The search looks among 9 crystals that contain aluminium for one with a formation energy of -0.4517 eV/atom, within 0.0400 eV/atom. Candidates are calculated one by one with LDA in VASP 6.6.1. Earlier calculations give the volume per atom for every candidate, as listed below.

\begin{tabular}{lrr}
\hline
candidate & structure & volume per atom (Å³) \\
\hline
AlIrWMo & Pmmm & 14.488 \\
Al3CoCu & P3m1 & 13.492 \\
Li5AlTeN2 & P4/mmm & 14.366 \\
La2AlGaO6 & C2/m & 10.960 \\
GaAl3As4 & R3m & 22.404 \\
Al3InSb4 & R3m & 29.956 \\
AlB2Sb3 & P3m1 & 20.859 \\
ZnAl & P4/mmm & 15.321 \\
Al2PN & P3m1 & 14.684 \\
\hline
\end{tabular}

For crystals that contain aluminium, earlier results link the volume per atom to the formation energy: where the volume per atom is larger, the formation energy is mostly higher. The choice of candidates follows this. AlIrWMo comes first and gives a formation energy of -0.2749 eV/atom. The result exceeds the target. Al3CoCu, whose volume per atom is smaller at 13.492 Å³, follows and gives -0.4543 eV/atom. The search ends with this crystal, which meets the target of -0.4517 eV/atom after two runs.